I am searching 10 crystals of four elements for a minimum direct gap of 1.722 eV, within 0.090 eV, calculating one candidate at a time with PBEsol in Quantum ESPRESSO. The formation energy for every candidate is known from previous runs. Here they are:

\begin{tabular}{lr}
\hline
candidate & formation energy (eV/atom) \\
\hline
LiLaW2O8 (I-4) & -2.546 \\
Li2VSbO6 (R-3) & -1.975 \\
Hf2TiGeO8 (P-4m2) & -2.856 \\
Ba2H3NO6 (P-62m) & -1.641 \\
YAl2GaN4 (P3m1) & -1.158 \\
LaScNb2O8 (I-4) & -3.127 \\
LiHfAlPd (F-43m) & -0.628 \\
NaLaGe2O6 (I-42m) & -2.206 \\
LaScAl2O6 (I-42m) & -3.294 \\
Ba2TaGaN4 (P4mm) & -0.890 \\
\hline
\end{tabular}

I go by a trend among crystals of four elements: a higher formation energy usually comes with a smaller minimum direct gap.

Candidate 1 is Ba2TaGaN4. Result: 0.729 eV. That is too low, so next is a crystal with a lower formation energy: Ba2H3NO6, at -1.641 eV/atom. It gives 2.622 eV. A straight line through the last two results puts the target at a formation energy of about -1.284 eV/atom. Among those left, YAl2GaN4 comes nearest (-1.158 eV/atom), and it gives 2.279 eV. The search turns up nothing further. What I have so far, together with the rule behind the search, places the wanted formation energy between -1.158 eV/atom and -0.890 eV/atom. I have no untried candidate in that range. My closest result remains 2.279 eV, for YAl2GaN4.